Screening crystals of three elements by density

The target is a density of 4.9 g/cm³, with a tolerance of 0.2 g/cm³. There are 11 crystals of three elements to choose from. Each density comes from a PBE calculation in CP2K.

The mean atomic mass is already known for each candidate. It is listed below.

\begin{tabular}{lrr}
\hline
candidate & structure & mean atomic mass (u) \\
\hline
Ga2AsP & P3m1 & 61 \\
Ti3AlGe & Pm-3m & 49 \\
ZnPb2S3 & P3m1 & 96 \\
ZrHfO4 & P-42\_1m & 56 \\
Ta5AlC6 & Pmmm & 84 \\
Ca2PbF6 & P-3m1 & 45 \\
AgGaS2 & I-42d & 60 \\
LuTlO2 & R-3m & 103 \\
Ti2PdSi3 & C222 & 48 \\
In2CO & R-3m & 64 \\
SrZn2As2 & P-3m1 & 74 \\
\hline
\end{tabular}

Earlier results for crystals of three elements show a trend. Those with a higher mean atomic mass mostly have a higher density. This trend guides the choice of candidates.

Candidate one is In2CO. Its calculated density is 7.6 g/cm³. The last result is too high. A lower mean atomic mass should help, so Ca2PbF6 (45 u) is calculated. It gives 4.8 g/cm³. The result is within the tolerance of the target. This crystal is the answer, found after two runs.